# Finding the pressure that gives Y2Ti2S2O5 (I4/mmm) a specified density

For Y2Ti2S2O5 (I4/mmm), the pressure is sought at which the density equals 4.424 g/cm³ within a tolerance of 0.020 g/cm³. The calculations are done with PET-MAD-S 1.6+D3(BJ) in UPET. A run may be performed at each of the settings 0, 4, 8 and 12 GPa, but at no other setting.

Starting at 0 GPa, the calculation gives 4.304 g/cm³. The current value is too low. It is known that pressure raises the density, so the search continues with 8 GPa, which yields 4.529 g/cm³. A linear estimate from the last two results places the target at about 4.3 GPa. The closest setting available, 4 GPa, gives 4.422 g/cm³. This lies within the tolerance of the target value, and no further runs are needed.